## Searching among crystals that contain oxygen for a crystal with a chosen volume per atom

This search looks among 14 crystals that contain oxygen for a volume per atom of 11.57 Å³ within 0.40 Å³. Each candidate is calculated in turn with PBE+D4 in VASP 6.6.1.

Each candidate comes with a known mean atomic mass, listed here.

| candidate | mean atomic mass (u) |
|---|---|
| Fe2O3 (R-3c) | 32 |
| MnO2 (P-3m1) | 29 |
| EuO (rock salt) | 84 |
| SnO2 (fluorite) | 50 |
| BaTiO3 (P4mm) | 47 |
| MgO (rock salt) | 20 |
| NaLaMnMoO6 (Cm) | 41 |
| SnO (Pmn2_1) | 67 |
| CsMgBiO3 (R3m) | 69 |
| SiO2 (I4_122) | 20 |
| MnO (rock salt) | 35 |
| SnO2 (Pa-3) | 50 |
| Hf2Pd2Se2Br2O3 (P1) | 85 |
| SnO (P4/nmm) | 67 |

Guiding the choice is a rule from earlier results for crystals that contain oxygen: a higher mean atomic mass mostly comes with a larger volume per atom.

The search begins with Fe2O3, which gives 8.65 Å³. The value lies below the target. A candidate with a higher mean atomic mass is needed. BaTiO3, at 47 u, gives 13.14 Å³. From the last two results, a straight line points to a mean atomic mass of about 42 u. Closest to that is NaLaMnMoO6, with 41 u, which gives 11.48 Å³. That matches 11.57 Å³ closely enough, so the search stops after three runs.